Among 11 crystals that contain zirconium, one with a formation energy of −0.680 eV/atom is sought. The tolerance is 0.040 eV/atom. Candidates are calculated one after the other with PET-OMAD-S in UPET.

Earlier calculations give the mean nearest-neighbour distance of each candidate. The table lists them.

| candidate | structure | mean nearest-neighbour distance (Å) |
|---|---|---|
| ZrMoN2 | R-3m | 2.20 |
| Zr4Al2CN | P-3m1 | 2.44 |
| ZrMoCN | P4/mmm | 2.20 |
| Zr5HfAl2N2 | Amm2 | 2.37 |
| ZrHf7Si8 | Pmmm | 2.70 |
| ZrTi5N6 | C2/m | 2.08 |
| MgZr2N3Cl | P4/mmm | 2.21 |
| Zr3Hf3SiN7 | I4mm | 2.14 |
| ZrHfSi2 | P4/mmm | 2.66 |
| ZrTaC2 | P4/mmm | 2.26 |
| ZrNbW | Imma | 2.85 |

The candidates are crystals that contain zirconium. For such crystals that contain zirconium, earlier results link a larger mean nearest-neighbour distance with a higher formation energy in most cases. The choice relies on this link.

The opening candidate is Zr3Hf3SiN7, with a result of −1.631 eV/atom. The result is below the target. So a crystal with a larger mean nearest-neighbour distance comes next: ZrHfSi2, at 2.66 Å. It yields −0.678 eV/atom. The match is found. The search ends here, after two runs.